Setting the lattice parameter c of Zr3C2 (P6_3/mmc) by adjustment of pressure

For Zr3C2 (P6_3/mmc), the pressure is varied until the calculated lattice parameter c equals 16.08 Å within 0.02 Å. All runs use LDA in CP2K 2026.2. Calculations are available only at the following settings: 0, 2, 4 and 8 GPa.

The first run, at 0 GPa, gives 16.27 Å. At this stage the result is too high. It is known that pressure usually shortens the lattice parameters. The search therefore moves to 4 GPa, where the value is 16.08 Å. This satisfies the tolerance, and the search is concluded.